Which of these 11 crystals that contain tellurium reaches a minimum direct gap of 0.22 eV within 0.03 eV? Running them in turn with PBE+D3(BJ) in VASP.

Below is the mean nearest-neighbour distance for every candidate, taken from earlier calculations.

```
candidate	structure	mean nearest-neighbour distance (Å)
Zn2TeSe	R3m	2.4985
ZnCdTeSe	P3m1	2.5517
Sb2Te2Se	R3m	2.9528
Bi4Te3S3	R3m	2.9531
ZnCdTe2	R3m	2.6874
Bi5SbTe9	Cm	3.0735
GaTe	P-6m2	2.5602
CuTe2I	P2_1/c	2.5712
WMoTe3S	Cm	2.5625
W3MoTe8	Pmm2	2.7211
YBiTeO2	I4mm	2.4931
```

For crystals that contain tellurium, a larger mean nearest-neighbour distance mostly goes with a smaller minimum direct gap. That is from earlier results. We use it to pick the next candidate.

1. First calculation, ZnCdTeSe: 0.74 eV.
2. Over target, so larger mean nearest-neighbour distance next. Candidate W3MoTe8, mean nearest-neighbour distance 2.7211 Å. Result: 0.73 eV.
3. Too high. Next comes Bi4Te3S3, whose mean nearest-neighbour distance is larger at 2.9531 Å. Its result is 0.29 eV.
4. The value is too high. With a larger mean nearest-neighbour distance of 3.0735 Å, Bi5SbTe9 is next and gives 0.20 eV.

That matches the target of 0.22 eV. This is the crystal we looked for.